The aim is to find, among 12 crystals that contain aluminium, a crystal with a maximum zone-centre phonon frequency without LO shift of 425.3 cm⁻¹ within 20.0 cm⁻¹. Candidates are calculated one after another with PBEsol in VASP.

Earlier calculations give the mean nearest-neighbour distance for every candidate, as shown in the table.

| candidate | mean nearest-neighbour distance (Å) |
|---|---|
| Al4Ga2As5P (P3m1) | 2.4314 |
| Y2ScAlN4 (R-3m) | 2.2575 |
| Y2AlInN4 (P-4m2) | 2.1149 |
| Al2Cu (antifluorite) | 2.4808 |
| Al4As3N (I-42m) | 2.1370 |
| AlIn4N5 (I4/mmm) | 2.1845 |
| Al2Ga2AsP3 (Amm2) | 2.3720 |
| ScAl2InN4 (P2/m) | 2.1084 |
| TiAlWMo (F-43m) | 2.7082 |
| Th2Al (I4/mcm) | 3.0686 |
| GaAlN2 (Pmc2_1) | 1.9047 |
| Al4As2PN (R3m) | 2.2225 |

Earlier results for crystals that contain aluminium show that those with a larger mean nearest-neighbour distance mostly have a lower maximum zone-centre phonon frequency without LO shift. This guides the choice of candidates.

The search begins with Y2AlInN4. Its maximum zone-centre phonon frequency without LO shift is 641.8 cm⁻¹. Too high. A larger mean nearest-neighbour distance should help, so Al2Cu (2.4808 Å) comes next and yields 287.3 cm⁻¹. A linear estimate from the last two results places the target near a mean nearest-neighbour distance of 2.3384 Å. The closest remaining candidate is Al2Ga2AsP3 (2.3720 Å), which yields 428.0 cm⁻¹. That matches the target of 425.3 cm⁻¹, so this is the crystal that was sought.